Calculations with tblite 0.8.0 at the GFN1-xTB level are used to find the strain along [100] under uniaxial stress at which Ga4As3P (Amm2) has a volume per atom of 23.96 Å³ ± 0.02 Å³. No runs are provided outside the set 0, +1.2, +2.4 and +3.6 %.

The search starts at +2.4 %, which gives 23.85 Å³. +3.6 % is chosen next. The value so far is too low, and stretching a crystal usually gives it more volume. The run with +3.6 % gives 23.97 Å³. That lies within the tolerance, so no further runs are made. Interpolating between the calculated points gives about +3.50 % for exactly 23.96 Å³.